## Locating a crystal of required band gap among crystals that contain hafnium

A crystal is sought among 12 crystals that contain hafnium whose band gap lies within 0.100 eV of 3.621 eV. The candidates are calculated in turn with LDA, run in GPAW 26.7.0. The structures used here come from an earlier relaxation with PBE.

The mean atomic mass of each candidate is known beforehand. The values are:

| candidate | structure | mean atomic mass (u) |
|---|---|---|
| ZrHfVRe3 | P6_3mc | 146.55 |
| HfTiO4 | Pmmn | 48.39 |
| Y2Hf2O7 | Fd-3m | 58.80 |
| HfTiSi2 | Cmmm | 70.63 |
| Hf5SiN8 | I-4 | 73.76 |
| HfSn3O8 | Pmmm | 55.22 |
| BaHfO2 | R3m | 86.95 |
| SrHfAl2O6 | R32 | 41.61 |
| HfZn2SnO6 | R3 | 52.40 |
| HfNi2Si2 | I4/mmm | 70.41 |
| Sr2HfPbO6 | Pmm2 | 65.69 |
| HfTiN2 | P4/mmm | 63.59 |

For crystals that contain hafnium, earlier results suggest that a higher mean atomic mass usually comes with a smaller band gap, so the choice follows that trend. The search begins with HfSn3O8, and the result is 1.223 eV. Since the value falls short of the target, we turn to a crystal with a lower mean atomic mass, HfTiO4 (48.39 u). Its result is 2.234 eV. The last value is too low. Choosing a lower mean atomic mass leads to SrHfAl2O6, with a mean atomic mass of 41.61 u, which gives 3.564 eV. Since this value is within the tolerance of the target, the crystal is the one sought, found after three runs.